The share of In replaced by Ga is varied until the shear modulus of InN (zinc blende) comes to 49.37 GPa, within 2.00 GPa. The runs use SevenNet-l3i5+D3(BJ) in SevenNet. Only 0, 25, 50, 75 and 100 % are possible as settings for the runs.

Starting at 100 %, the calculation gives 88.75 GPa.
The result of the first run, taken at an end of the available settings, is too high. This leaves the settings on one side only. With 75 %, the calculation gives 76.44 GPa.
A linear estimate from the last two runs points to about 20 %. The closest setting on offer is 25 %. It gives 55.76 GPa.
By a linear estimate from the last two runs, the target lies at about 10 %. The next run uses the nearest setting, 0 %, and gives 45.56 GPa.
The target of 49.37 GPa falls between two neighbouring settings, 0 % and 25 %. Neither result is close enough. The closer of the two is 0 %, which gives 45.56 GPa. Drawing a straight line between the results, the target corresponds to about 9 %.

For reference, the runs described so far are listed below in their original order.

```
share replaced (%)  shear modulus (GPa)
100                               88.75
75                                76.44
25                                55.76
0                                 45.56
```